The task is to determine the number of layers that brings the electron affinity of GaSe (P-6m2) to 4.08 eV within 0.01 eV. All runs use LDA in GPAW. The accessible settings are limited to 1, 2, 3 and 4 layers.

A first calculation at 3 layers returns 4.17 eV.

The result is above the target. A second run at 1 layer is needed to see which way to go, and it gives 3.90 eV.

Results at 1 layer and 3 layers bracket the target. The next run is at 2 layers, which lies between them, and gives 4.07 eV.

The target of 4.08 eV is met within tolerance, and the search stops here.